**Searching crystals of space group R3m for a given mean nearest-neighbour distance**

Which of the 11 crystals of space group R3m has a mean nearest-neighbour distance of 3.07 Å, give or take 0.03 Å? I checked one candidate at a time with PBE+D4 calculations in CP2K 2026.2. Each candidate's mean atomic mass was known in advance:

| candidate | mean atomic mass (u) |
|---|---|
| As2Te2S | 87.4 |
| BiSbTe3 | 142.7 |
| Mg4Zn3CdTe8 | 89.2 |
| Hg2BrN | 123.8 |
| InS | 73.4 |
| ZnSiN2 | 30.4 |
| AlGaSbP | 62.4 |
| MgZn3CdS5 | 49.3 |
| AlGaSbAs | 73.3 |
| AlGaSbN | 58.1 |
| BiSe3 | 111.5 |

The guide here was a trend from earlier results for crystals of space group R3m, in which a higher mean atomic mass mostly comes with a larger mean nearest-neighbour distance.

First up was Hg2BrN, with a result of 2.36 Å. To bring the value up, I chose BiSbTe3, with a higher mean atomic mass of 142.7 u, and it gave 3.08 Å. That puts it within the tolerance, so I stopped the search with this crystal.